Among 13 crystals of space group Cmmm, which one reaches a volume per atom of 16.506 Å³, within 0.200 Å³? Candidates are calculated one by one with vdW-DF-cx in SIESTA 5.4.2.

The mean atomic mass is already known for every candidate, as listed below.

\begin{tabular}{lr}
\hline
candidate & mean atomic mass (u) \\
\hline
ZrTiSi2 & 48.82 \\
YAl3N4 & 28.23 \\
TiTaSi2 & 71.25 \\
ScAlIn2N4 & 44.70 \\
Ba3ZrTi2O9 & 49.53 \\
ZrV & 71.08 \\
BaSrHf2O6 & 67.79 \\
W2MoO9 & 50.64 \\
ZrSiO4 & 30.55 \\
LiLa4CuO8 & 53.87 \\
Al3Au5 & 133.22 \\
BiVO4 & 53.99 \\
VAl & 38.96 \\
\hline
\end{tabular}

To pick the next candidate, it helps that earlier results for crystals of space group Cmmm show the volume per atom mostly rising with the mean atomic mass: a higher mean atomic mass tends to mean a larger volume per atom.

Starting with YAl3N4, the result is 10.091 Å³.

The value falls short, so the choice falls on TiTaSi2, which has a higher mean atomic mass of 71.25 u. It gives 15.172 Å³.

That is too low, so a crystal with a higher mean atomic mass comes next: Al3Au5, whose mean atomic mass is 133.22 u. It gives 16.464 Å³.

This crystal matches 16.506 Å³ within tolerance, which ends the search.